Finding the strain along [11-20] under uniaxial stress that gives WSeS (P-6m2) a target volume per atom

Question: at which strain along [11-20] under uniaxial stress does the volume per atom of WSeS (P-6m2) reach 17.618 Å³, within 0.020 Å³? Calculations with GFN1-xTB in tblite answer it. Calculations can be done at -2.25, -1.5, -0.75 and 0 % and at no other settings.

A first run at 0 % yields 17.908 Å³. The value so far is too high. Since stretching a crystal usually gives it more volume, the next run uses -1.5 %, which gives 17.710 Å³. From the last two runs, a straight line points to about -2.20 %. Running at the nearest setting, -2.25 %, gives 17.607 Å³. This meets the target of 17.618 Å³ within tolerance, and no further runs are needed.